Calculations with r2SCAN in VASP, one candidate at a time, are to find which of 10 crystals that contain arsenic has an effective electron mass of 0.23 mₑ within 0.01 mₑ. The minimum direct gap of each candidate, known from earlier calculations, is listed below.

```json
[
  {"candidate": "SrAsH", "structure": "R3m", "minimum direct gap (eV)": 1.99},
  {"candidate": "LiAsSe2", "structure": "R-3m", "minimum direct gap (eV)": 1.41},
  {"candidate": "Al3CuAs2Te2", "structure": "P-4m2", "minimum direct gap (eV)": 1.08},
  {"candidate": "Tl2SnAs2S6", "structure": "P-3", "minimum direct gap (eV)": 1.35},
  {"candidate": "CuAsF4", "structure": "R-3m", "minimum direct gap (eV)": 0.92},
  {"candidate": "Al6Sb3As2P", "structure": "P3m1", "minimum direct gap (eV)": 0.84},
  {"candidate": "ZnSnAsP", "structure": "I2_12_12_1", "minimum direct gap (eV)": 0.76},
  {"candidate": "Ga6SbAs2P3", "structure": "Cm", "minimum direct gap (eV)": 0.77},
  {"candidate": "AlGa3SbAs3", "structure": "Cm", "minimum direct gap (eV)": 0.80},
  {"candidate": "ZnBeSn2As4", "structure": "I-42m", "minimum direct gap (eV)": 0.59}
]
```

In crystals that contain arsenic, as earlier results show, the effective electron mass mostly rises with the minimum direct gap, being larger where the minimum direct gap is larger, and the choice follows this.

For Ga6SbAs2P3, the first candidate, the effective electron mass comes out as 0.08 mₑ. This result is too low, so a crystal with a larger minimum direct gap is taken next: CuAsF4, with a minimum direct gap of 0.92 eV. It gives 1.24 mₑ. A straight line through the two latest results suggests a minimum direct gap near 0.79 eV. The remaining crystal closest to it is AlGa3SbAs3 (0.80 eV), with a result of 0.08 mₑ. A linear estimate from the last two results places the target near a minimum direct gap of 0.82 eV. The closest remaining candidate is Al6Sb3As2P (0.84 eV), which gives 0.37 mₑ. No untried candidate has a minimum direct gap between 0.80 eV and 0.84 eV, the interval indicated by the results and by the rule guiding the search. The search therefore stops, with the 0.37 mₑ of Al6Sb3As2P as the nearest result.